Finding the share of Co replaced by Ni that gives Fe3Co5 (Amm2) a chosen lattice parameter a

Which share of Co replaced by Ni gives Fe3Co5 (Amm2) a lattice parameter a of 4.1142 Å, within 0.0020 Å? Calculations with EAM, carried out in LAMMPS 22 Jul 2025, settle this. Calculations are available only at 0, 20, 60, 80 and 100 %.

The first setting tried is 20 %. It gives 4.0971 Å. The value so far falls short of the target. To find the direction, a second run is made at 60 %, which gives 4.1152 Å. This meets the target of 4.1142 Å within the tolerance. Two runs were needed in total. By interpolating between the runs, a value of precisely 4.1142 Å is expected near 57.8 %.